**Screening crystals that contain oxygen for a target volume per atom**

Task: find which of 10 crystals that contain oxygen has a volume per atom of 18.4 Å³, within 0.3 Å³. Volume per atom is calculated one candidate at a time with MACE-MPA-0 in MACE.

Mean atomic mass is already known for each candidate:

| candidate | structure | mean atomic mass (u) |
|---|---|---|
| CaGeO3 | Pnma | 32.1 |
| Sr2WO4 | I4/mmm | 60.4 |
| CaHgSeO | P3m1 | 83.9 |
| BaSrHfSnO6 | P4mm | 61.8 |
| CaMgMn3O8 | Cm | 27.5 |
| CuSn3O4 | P4/mmm | 60.5 |
| Cr2AgBiO8 | I-4 | 45.7 |
| Li2GaInO4 | C2/m | 32.8 |
| ZrHf2NbO8 | P-4m2 | 55.8 |
| KCaHfNbO6 | F-43m | 44.7 |

Earlier results for crystals that contain oxygen mostly pair a higher mean atomic mass with a larger volume per atom. The next candidate is chosen on that basis. The search starts with KCaHfNbO6: volume per atom is 13.6 Å³. To raise the value, CuSn3O4 (mean atomic mass 60.5 u, so higher) is tried: 18.4 Å³. With this result inside the tolerance, this crystal is the answer. The search ends.